The aim was to find, among 13 crystals that contain thorium, a crystal whose density of states near the Fermi level is 0.65 states/eV per atom to within 0.02 states/eV per atom. Each candidate was calculated separately using r2SCAN+SOC in the unnamed plane-wave code. The table below gives the volume per atom of the candidates, taken from earlier calculations.

```
candidate,structure,volume per atom (Å³)
Th2Ga,I4/mcm,27.68
ThB6,Pm-3m,9.90
ThLa,CsCl type,34.37
Th3Ge2,P4/mbm,26.61
ThSi2,I4_1/amd,20.49
Th2Al,I4/mcm,28.22
ThCu2Pb2,P4/nmm,22.08
ThSb2,P4/nmm,29.83
Th3Si2,P4/mbm,25.67
Th2Si,I4/mcm,27.21
ThPt3,Cu3Au type,18.67
ThSi2,P6/mmm,20.37
ThRh3,Cu3Au type,17.25
```

The choice of the next candidate is guided by earlier results for crystals that contain thorium, in which a larger volume per atom mostly coincided with a higher density of states near the Fermi level.

1. The calculation for ThPt3, the first candidate, gives 0.61 states/eV per atom.
2. The value is too low. Moving to a larger volume per atom, the next candidate was ThSi2 (P6/mmm), with 20.37 Å³, and it gave 0.46 states/eV per atom.
3. The result for ThSi2 (P6/mmm) moved away from the target, against the rule of thumb, so the volume per atom is evidently not all that counts. Since the result is below the target, I chose a crystal with a larger volume per atom, namely ThSi2 (I4_1/amd) (20.49 Å³), which gave 0.65 states/eV per atom.

This crystal is therefore the one that was sought.